Target: an elastic constant C44 of 63.8 GPa, with a tolerance of 4.0 GPa, from a pool of 10 crystals of space group P-6m2 that contain carbon. We calculate candidates one by one with PET-OMat-S in UPET.

The table shows the volume per atom of every candidate, taken from earlier calculations.

| candidate | volume per atom (Å³) |
|---|---|
| TaSiC2 | 12.048 |
| NbCrAlC | 13.133 |
| NbCrC2 | 9.986 |
| ZrTiInC | 16.916 |
| Ta2MoCN2 | 10.850 |
| Ti4ZnSiC2 | 13.422 |
| Ta2CrCN2 | 10.286 |
| TiNbInC | 15.628 |
| Ta2WCN2 | 10.926 |
| ZrNb4C2N3 | 11.688 |

We can use what is known for crystals of space group P-6m2 that contain carbon. In earlier results, those with a larger volume per atom mostly had a lower elastic constant C44, so that is how we pick.

The first calculation, for NbCrC2, gives an elastic constant C44 of 177.6 GPa. Too high, which points to a larger volume per atom. TiNbInC, at 15.628 Å³, gives 89.6 GPa. That is too high, so the next pick has a larger volume per atom: ZrTiInC, at 16.916 Å³. It gives 65.2 GPa. So this crystal is the one we were looking for.